Question: which of 14 films that contain selenium has an ionisation energy of 5.900 eV, within 0.080 eV? The ionisation energy is calculated one candidate at a time with PBE in CP2K. Before the calculations, each structure was relaxed using PBEsol.

Earlier calculations give the band gap of each candidate:

| candidate | crystal structure | film | band gap (eV) |
|---|---|---|---|
| Cd2TeSe(11-20) | P3m1 | 6.7 Å | 1.8 |
| Cd5Te2SeS2(11-20) | R3m | 8.7 Å | 1.4 |
| BaTiAg2Se4(010) | I222 | 3.7 Å | 1.5 |
| Hg5TeSe2S2(100) | Imm2 | 6.5 Å | 0.5 |
| Zn3SeS2(11-20) | P3m1 | 3.9 Å | 2.7 |
| SnPbTeSe(11-20) | R3m | 6.6 Å | 0.3 |
| Sn4Pb2Te3Se3(110) | P2/m | 11.3 Å | 0.2 |
| ZrSeO(001) | P2_13 | 8.7 Å | 1.5 |
| Ge4SnTe3Se2(010) | Cm | 4.1 Å | 0.7 |
| Pb3TeSeS(11-20) | P3m1 | 6.5 Å | 0.5 |
| K4TeSe(11-20) | R-3m | 8.3 Å | 1.7 |
| LaCuSeO(100) | P4/nmm | 4.0 Å | 1.2 |
| Cd4HgSe4S(11-20) | R3m | 4.3 Å | 1.9 |
| ZnCdSeS(11-20) | P3m1 | 6.1 Å | 2.1 |

Among films that contain selenium, a larger band gap has mostly gone with a higher ionisation energy in earlier results. The search uses this to pick candidates. The first candidate is Cd4HgSe4S(11-20). Its ionisation energy comes out as 5.594 eV. To bring the value up, ZnCdSeS(11-20) is chosen for its larger band gap (2.1 eV). Result: 5.947 eV. That is within the tolerance around the target of 5.900 eV, so this crystal is the answer. The search took two runs.